Among 9 crystals of space group C2/m, the aim was to find one with a minimum direct gap of 6.762 eV, within 0.090 eV. Each candidate was calculated separately with PBEsol in VASP 6.6.1. Before the search, the formation energy of each candidate was collected from earlier calculations:

```
candidate,formation energy (eV/atom)
Sr2ZnTeO6,-2.1218
BaSr3F8,-3.9460
CdPb5Te6,-0.3468
GeSn3O8,-1.7535
ScGaIn2N4,-0.4418
Sr2SO5,-2.4085
CdPb5S6,-0.5378
CdPb5Se6,-0.5188
AlGa2Cu3O6,-1.6518
```

Since earlier results for crystals of space group C2/m mostly paired a higher formation energy with a smaller minimum direct gap, this was used to decide which candidate to try.

The first candidate was CdPb5Te6, with a calculated minimum direct gap of 0.869 eV. Because the result was too low, the search turned to a lower formation energy. BaSr3F8, with a formation energy of -3.9460 eV/atom, gave 6.801 eV. This crystal was therefore the one sought, found after two runs.